Screening crystals of two elements for a specified Young's modulus

Of 10 crystals of two elements, which reaches a Young's modulus of 447.35 GPa, within 20.00 GPa? Calculations with MACE-MPA-0 in MACE 0.3.16 answer this, one candidate at a time.

Earlier calculations give the volume per atom for each candidate, as follows.

```
candidate	structure	volume per atom (Å³)
CoAg	P4/nmm	14.68
SiSe2	I-42d	27.53
IrRu5	R32	13.97
Al5Cu	P2/m	15.54
YSn3	Cu3Au type	26.34
Ta3Pt	Pm-3n	17.08
HgSe	wurtzite	31.08
ZrC	rock salt	13.22
Sn3N4	P31c	17.28
Ni7Si4	P-6m2	11.59
```

Among crystals of two elements, those with a larger volume per atom have mostly had a lower Young's modulus in earlier results, and the search uses this.

First candidate: SiSe2. Its Young's modulus comes out as 35.84 GPa. The value falls short of the target, so the next candidate has a smaller volume per atom. ZrC, at 13.22 Å³, gives 459.77 GPa. This meets the target within the tolerance, so the search ends here with this crystal.